We calculate the effective electron mass of 11 crystals that contain magnesium one by one with GLLB-SC in GPAW until one reaches 0.105 mₑ within 0.010 mₑ. The crystal structures come from an earlier relaxation with r2SCAN. Previous calculations already determine the band gap for every candidate, which the table summarises.

| candidate | band gap (eV) |
|---|---|
| MgO (rock salt) | 8.4 |
| MgCdHgTe3 (Imm2) | 1.3 |
| SrMgSe2 (P4/mmm) | 2.9 |
| MgZnCd4Te6 (Cm) | 1.7 |
| Mg3CdTeS3 (P3m1) | 2.2 |
| Mg4CBr4 (I4/mmm) | 2.7 |
| CsKMgSe2 (P-4m2) | 4.0 |
| Mg2TeS (P4/mmm) | 2.7 |
| MgZnCd4S6 (P3m1) | 2.7 |
| Mg2PCl (P-6m2) | 3.4 |
| Mg2Zn2Cd4Te5Se3 (Pm) | 1.5 |

Earlier results establish a rule that holds for crystals that contain magnesium: the band gap and the effective electron mass mostly rise together. This rule steers the search.

Our first calculation, for SrMgSe2, gives an effective electron mass of 0.196 mₑ. Since the result is too high, the next candidate has a smaller band gap. We choose MgCdHgTe3 (1.3 eV) and obtain 0.096 mₑ. The calculation for MgCdHgTe3 gives 0.096 mₑ, which meets the target. The search takes two runs.